# Crystals that contain zinc with a prescribed formation energy

Which of 9 crystals that contain zinc has a formation energy of -2.23 eV/atom, within 0.09 eV/atom? Candidates are calculated one after another with vdW-DF-cx in SIESTA.

Each candidate's volume per atom, taken from earlier calculations, is shown in the following table.

| candidate | volume per atom (Å³) |
|---|---|
| Li2ZnO2 (P2_1/c) | 10.3 |
| Hf3Zn (Pmm2) | 19.7 |
| Mg3ZnO4 (Pmm2) | 11.5 |
| ZnGeN2 (P-6m2) | 13.0 |
| ZnHgSe2 (P3m1) | 26.8 |
| ZnFeO2 (P-6m2) | 11.4 |
| MgZnO2 (P4/mmm) | 9.8 |
| CaZn2Cu3 (Cmmm) | 15.5 |
| ZnGa4CdO8 (F-43m) | 11.2 |

For crystals that contain zinc, earlier results show that the formation energy is mostly higher where the volume per atom is larger. This rule guides which candidate comes next.

The search opens with ZnHgSe2, whose formation energy comes out as -0.40 eV/atom. Since the result exceeds the target, CaZn2Cu3 follows, its volume per atom being smaller at 15.5 Å³. The result is -0.20 eV/atom. With CaZn2Cu3, the result moves the wrong way, which shows that volume per atom alone does not decide the outcome. With the result too high, MgZnO2 is chosen for its smaller volume per atom of 9.8 Å³. It returns -2.25 eV/atom. With this result, the crystal sought has been found, and the search stops after three runs.